At which biaxial strain in the (0001) plane does the band gap of WMoSe4 (P-3m1) come to 0.40 eV, within 0.02 eV? Calculations with PBE+D3(BJ), run in VASP, are used to settle this. Runs are possible only at the following settings: 0, +1.5, +3 and +4.5 %.

The search begins at 0 %, where the calculation gives 0.76 eV. With the starting setting at the edge of what is available and its result above the target, the search can only proceed in one direction. It moves to +3 %, where the calculation returns 0.60 eV. Continuing in the same direction, which proved correct but insufficient, the run at +4.5 % yields 0.39 eV. The value is close enough to the target, and the workflow ends the search at this point. The runs, when interpolated, put the setting for exactly 0.40 eV at roughly +4.43 %.